The aim was to find which of 14 crystals of four elements had a band gap of 3.43 eV, within 0.20 eV. The band gap was calculated for one candidate at a time with AM05 in SIESTA. The table below gives the known mean atomic mass of each candidate.

| candidate | structure | mean atomic mass (u) |
|---|---|---|
| RbPH2O4 | P2_1/m | 23 |
| BaSrTi2O6 | Fm-3m | 42 |
| Zn4Te2SeS | Pm | 78 |
| NaCaLaCl6 | P312 | 46 |
| K2TaSbO6 | Fm-3m | 48 |
| Sr2HfTaO6 | I4/m | 63 |
| Cs2TaAgS4 | Fddd | 85 |
| CdCu2PbTe4 | I-42m | 120 |
| SrCaCu2O4 | P4/mmm | 40 |
| In2CdSiO6 | R-3 | 47 |
| NaZr2BiO6 | Fm-3m | 51 |
| HfCuPbO4 | I4mm | 73 |
| Al2Ga3As2P3 | R3m | 51 |
| Li2HfMoO6 | R3 | 38 |

Candidates were chosen using a trend seen in earlier results for crystals of four elements, where a higher mean atomic mass mostly came with a smaller band gap.

1. The search began with NaZr2BiO6, whose band gap came out as 0.77 eV.
2. Since the value was too low, RbPH2O4 was calculated next, as its mean atomic mass of 23 u was lower. The result was 5.31 eV.
3. From the last two results, a straight line pointed to a mean atomic mass of about 35 u. The remaining crystal closest to this was Li2HfMoO6, with 38 u. Its result was 3.06 eV.

The search ended without a match. Based on the results obtained and the rule that guided the search, the wanted crystal was expected to have a mean atomic mass between 23 u and 38 u, but none of the untried candidates fell in that range. The closest result was that of Li2HfMoO6, at 3.06 eV.